## Tuning the mean nearest-neighbour distance of TiO2 (I4_1/amd): a search over biaxial strain in the (001) plane

This entry records a search for the biaxial strain in the (001) plane that brings the mean nearest-neighbour distance of TiO2 (I4_1/amd) to 1.90 Å, with a tolerance of 0.01 Å. Each run uses Buckingham in LAMMPS 22 Jul 2025. Runs can be carried out at -1.5, -0.75, 0, +0.75 and +1.5 %, and nowhere in between.

At 0 %, the first calculation gives 1.93 Å. At this stage the result is too high. It is known that stretching a crystal usually moves its atoms apart, so the search moved to −1.5 %, which gave 1.90 Å. The result is within the tolerance, and no further runs are needed.